Which of 8 crystals that contain beryllium reaches an effective electron mass of 0.365 mₑ, to within 0.020 mₑ? Candidates are calculated in turn with PBE in the unnamed plane-wave code. Earlier calculations provide the minimum direct gap of all candidates, as summarized below.

```
candidate     structure  minimum direct gap (eV)
Be3HgSeS3          P3m1                    1.222
ZnBeTeSe           P3m1                    1.308
Be3HgO4           I-42m                    1.783
MgBe3O4            P3m1                    4.685
La2BeSb2Te        P-6m2                    0.908
ZnBe3TeSe2S          Cm                    1.755
Zn3Be2Te3Se2        R3m                    0.821
Be3HgTe2S2          R3m                    0.843
```

Within crystals that contain beryllium, those with a larger minimum direct gap have mostly shown a larger effective electron mass in earlier results, and the selection follows this rule.

The search opens with La2BeSb2Te, at 0.576 mₑ. A value that is too high calls for a smaller minimum direct gap, so Zn3Be2Te3Se2, whose minimum direct gap is 0.821 eV, is calculated next, giving 0.133 mₑ. With the result below the target, the search moves to a larger minimum direct gap and takes Be3HgTe2S2 (0.843 eV), which gives 0.208 mₑ. After three runs, the search stops short of its aim. The accumulated results and the guiding rule place the minimum direct gap of the wanted crystal between 0.843 eV and 0.908 eV. None of the remaining candidates lies in that interval, and the nearest value obtained was 0.208 mₑ, for Be3HgTe2S2.